The task is to find which of 10 crystals of space group Cm has a minimum optical phonon frequency of 88.52 cm⁻¹, within 5.00 cm⁻¹. We calculate the minimum optical phonon frequency one candidate at a time with PET-MAD-S 1.6 in UPET.

The table below lists the volume per atom of each candidate from earlier calculations.

```
candidate     volume per atom (Å³)
AlGa3P2N2                   15.549
Si3GeSnC3                   13.816
AlIn3B2P6                   19.640
Cd6TeSe5                    29.873
TaNb5Bi6                    23.006
Na2HgSiTeSe3                27.982
VWSi3Ge                     13.340
Al5SbAs3P                   23.614
AlGa2AsP2                   21.147
YGaIn4N6                    15.227
```

Earlier results for crystals of space group Cm show that a larger volume per atom mostly goes with a lower minimum optical phonon frequency. This guides the choice of the next candidate.

We start with Si3GeSnC3, which gives 164.48 cm⁻¹. That is too high, so the next candidate has a larger volume per atom: TaNb5Bi6, at 23.006 Å³. It gives 56.16 cm⁻¹. From the last two results, a linear estimate gives a volume per atom of about 20.261 Å³. The closest candidate left is AlIn3B2P6 (19.640 Å³), which gives 90.08 cm⁻¹. This crystal meets the target of 88.52 cm⁻¹, so the search ends after three runs.